This section follows a search for the biaxial strain in its plane that brings the ionisation energy of GaSe (single layer) to 5.78 eV, with a tolerance of 0.01 eV, based on PBEsol runs in GPAW 26.7.0. Runs are available at 0, +1, +2 and +4 % and at no other settings, which means the setting in question can only be one of these.

The search begins at 0 %, where the result is 5.88 eV.

With the first run placed at an extreme setting and its result too high, the remaining choices all lay on one side of it. The search therefore continued with +2 %, and the result there was 5.79 eV. This satisfies the tolerance, and the search is complete.